Tuning the mean nearest-neighbour distance of WMoSe2S2 (P-6m2) by adjusting the biaxial strain in the (0001) plane

The target is a mean nearest-neighbour distance of 2.460 Å for WMoSe2S2 (P-6m2), to within 0.001 Å. Runs with GFN1-xTB in tblite at different values of the biaxial strain in the (0001) plane are used to locate it. Only the settings -4.5, -3, -1.5 and 0 % were available for the runs.

At -3 %, the starting point, the result is 2.468 Å. Because stretching a crystal usually moves its atoms apart, a result that is too high tells us which side of the range to try next. We therefore choose -4.5 % and obtain 2.460 Å. This is within the tolerance of the target, so the search ends here.